Searching crystals of space group Fm-3m that contain bromine for the desired bulk modulus

Which of 9 crystals of space group Fm-3m that contain bromine has a bulk modulus of 19.3 GPa, within 0.6 GPa? The candidates were calculated one at a time with PET-OMAD-S in UPET 0.3.1 to answer this. For each candidate, the mean nearest-neighbour distance is already known from previous calculations and is shown below.

| candidate | mean nearest-neighbour distance (Å) |
|---|---|
| Cs2InAgBr6 | 2.93 |
| Rb2InAgBr6 | 2.92 |
| Cs2AgAsBr6 | 2.90 |
| K2SeBr6 | 2.81 |
| Cs2AgBiBr6 | 3.00 |
| Rb2SeBr6 | 2.82 |
| Na6CdBr8 | 2.88 |
| K2InAgBr6 | 2.91 |
| Cs2SeBr6 | 2.84 |

Among crystals of space group Fm-3m that contain bromine, a larger mean nearest-neighbour distance has mostly gone along with a higher bulk modulus in earlier results, which served as a guide in this search.

The first calculation, for Cs2SeBr6, gives a bulk modulus of 8.9 GPa. Since the result lies below the target, the next candidate has a larger mean nearest-neighbour distance. It is Rb2InAgBr6, at 2.92 Å, and it gives 27.3 GPa. Drawing a straight line through the last two points gives a mean nearest-neighbour distance of roughly 2.89 Å for the target, and the nearest remaining candidate, Cs2AgAsBr6 (2.90 Å), yields 26.9 GPa. The value is too high, which points to a crystal with a smaller mean nearest-neighbour distance, and Na6CdBr8, whose mean nearest-neighbour distance is 2.88 Å, yields 17.0 GPa. After four runs, the search closes without finding the crystal. The rule that guided it, applied to the values obtained, calls for a mean nearest-neighbour distance from 2.88 Å to 2.90 Å, but no remaining candidate has a mean nearest-neighbour distance in that range. The closest value came from Na6CdBr8, which gave 17.0 GPa.